Here is how I searched the 17 crystals of space group Cm that contain tin for one with a volume per atom of 22.945 Å³, to within 0.700 Å³. Each volume per atom was calculated separately with PBE in VASP 6.6.1. The mean atomic mass, which did not need calculating, is given for each candidate in the table below.

```
candidate	mean atomic mass (u)
Mg3Sn2PbSe3S3	70.89
Si5Ge6Sn	57.91
Si4GeSn3	67.64
Al2Cd3SnO8	45.56
HfSnS3O	68.23
ZrHfTiNi3Sn3	94.42
GeSnSb2Te4Se	113.80
Si2Ge2SnC	55.36
Si2Sn	58.29
Si2GeSn5	90.29
InNi3Sn3	92.43
Si3Sn5C2	70.18
Sn4TeSeS6	72.81
ZnCuSn2O6	46.23
ZnSnO3	46.42
Sc2SiSnO7	31.70
GeSnSb4S8	66.78
```

Among crystals of space group Cm that contain tin, a higher mean atomic mass has mostly gone with a larger volume per atom in earlier results, which helped decide which candidate to try.

My first choice was Si4GeSn3, and its volume per atom turned out to be 26.256 Å³. That is too high, so next I took a crystal with a lower mean atomic mass: Si2Ge2SnC, whose mean atomic mass is 55.36 u. It gave 19.288 Å³. On a straight line through the previous two points the target falls at a mean atomic mass of about 61.80 u. Taking the nearest candidate left, Si2Sn (58.29 u), gave 24.967 Å³. To bring the value down, the next candidate needed a lower mean atomic mass, so I took Si5Ge6Sn (57.91 u), which gave 23.077 Å³. This is therefore the crystal the search was meant to find, reached after four runs.